We look for the strain along [111] under uniaxial stress that brings the maximum zone-centre phonon frequency without LO shift of LiH (rock salt) to 599.6 cm⁻¹, within 2.0 cm⁻¹, calculating each setting with PBE in Quantum ESPRESSO 7.5. The settings available for the runs are -2, -1, 0, +1 and +2 %, and no others.

The first run, at −2 %, gives 608.1 cm⁻¹. The value from the first run, made at the extreme setting, is too high. With only one direction left, we take −1 % next. The result is 599.1 cm⁻¹.

This meets the target of 599.6 cm⁻¹ within the tolerance. The search is complete. If exactly 599.6 cm⁻¹ were needed, interpolation between the runs points to about −1.06 %.